Search for the biaxial strain in the (001) plane that gives CoPdSbAs (Pmm2) a target strain normal to the plane

At which biaxial strain in the (001) plane does CoPdSbAs (Pmm2) have a strain normal to the plane of 1.3 %? A deviation of up to 0.3 % is accepted. The search uses PBEsol calculations run in VASP. No runs can be made at settings other than -2.4, -1.2, +1.2 and +2.4 %.

The search starts at +1.2 %. The result is -1.5 %. The current value is too low. It is known that a crystal that is stretched in a plane usually gets thinner across it. The next setting is chosen on that basis. The run uses -2.4 %. It gives 3.0 %. The last two results define a straight line. It meets the target near -1.0 %. The next run is at -1.2 %, the nearest available setting, and gives 1.5 %. This value is within the tolerance around the target of 1.3 %. The search is complete after three runs.